Among 17 crystals that contain indium, we want one whose maximum zone-centre phonon frequency without LO shift is 589.0 cm⁻¹, within 20.0 cm⁻¹. The maximum zone-centre phonon frequency without LO shift is calculated for each candidate in turn, with r2SCAN in the unnamed code. From earlier calculations, the candidates have the following values of bulk modulus:

| candidate | bulk modulus (GPa) |
|---|---|
| AlGa2In3N6 (P31m) | 162.8 |
| In3SbP2 (I-4m2) | 58.3 |
| ZnIn2Se4 (I-4) | 35.1 |
| GaIn5SbP5 (P3m1) | 63.1 |
| AlGaInP3 (Cm) | 81.5 |
| GaInO3 (R3c) | 186.2 |
| InAlSb2 (P3m1) | 49.2 |
| In5Bi2P3 (I-4m2) | 51.8 |
| In3AsP2 (Imm2) | 64.6 |
| In4SbAsP2 (Pm) | 57.0 |
| GaInO3 (R32) | 202.0 |
| CuInS2 (I-42d) | 73.6 |
| InAu2Sb (P-6m2) | 90.7 |
| Sc5InN6 (P-3m1) | 209.0 |
| Sc3In2N5 (I4/mmm) | 200.7 |
| MgIn2O4 (spinel) | 147.8 |
| ScAl2InN4 (P4/mmm) | 226.8 |

Earlier results for crystals that contain indium show that a higher bulk modulus mostly goes with a higher maximum zone-centre phonon frequency without LO shift. We use that to guide the choice. Starting with Sc5InN6, we get a maximum zone-centre phonon frequency without LO shift of 661.8 cm⁻¹. The result is above target, so a lower bulk modulus is called for. GaInO3 (R3c) has 186.2 GPa and comes out at 656.9 cm⁻¹. Since the value is too high, we try MgIn2O4, which has a lower bulk modulus of 147.8 GPa. Result: 595.9 cm⁻¹. So this is the one, and the search ends here.